Which of the point defects in crystals that contain sulfur meets a set change in volume per atom

Among 12 point defects in crystals that contain sulfur, one with a change in volume per atom of -1.01 %, within 0.10 %, was sought. Candidates were calculated one after another with SevenNet-l3i5 in SevenNet. The distance to the site's neighbours of each candidate was known from earlier calculations and is listed below.

| candidate | crystal structure | defect | mean distance to neighbours (Å) |
|---|---|---|---|
| CdHg2S3 | P3m1 | Li-doped, cell of 24 atoms | 2.4712 |
| Al4Te2SeS | Pm | 12.5% Sn, +0.5% biaxial strain in the (100) plane | 2.6482 |
| ZrHfSi2S2 | P4mm | Ti-doped, cell of 24 atoms | 2.7088 |
| MgIn2S4 | spinel | Ag-doped, cell of 28 atoms | 2.5425 |
| TeSO6 | R-3 | V-doped, cell of 32 atoms | 1.9151 |
| ZnCdSeS | Pmm2 | 25% Al, +2% biaxial strain in the (010) plane | 2.4022 |
| Zn4SO3 | P-43m | N-doped, cell of 32 atoms | 1.9596 |
| Cd2SeS | P-4m2 | I-doped, cell of 24 atoms | 2.9486 |
| MgCd2SeS2 | P3m1 | 25% P | 2.5735 |
| LaCuSO | P4/nmm | Cl-doped, cell of 32 atoms | 3.0911 |
| In5AgSe4S4 | P-42m | As-doped, cell of 28 atoms | 2.6218 |
| Sn3Pb4Se5S2 | Imm2 | Bi-doped, cell of 28 atoms | 3.0137 |

Among point defects in crystals that contain sulfur, a larger distance to the site's neighbours had mostly gone with a larger change in volume per atom in earlier results. The search used this as a guide, within point defects in crystals that contain sulfur only. First, MgCd2SeS2 with 25% P was calculated. Its change in volume per atom came out as 1.21 %. Since the value exceeded the target, N-doped Zn4SO3 was chosen for its smaller distance to the site's neighbours of 1.9596 Å. Its result was -0.06 %. The result lay above the target. The next candidate, V-doped TeSO6, had a smaller distance to the site's neighbours (1.9151 Å) and gave -0.94 %. This crystal met the target, so the search stopped here.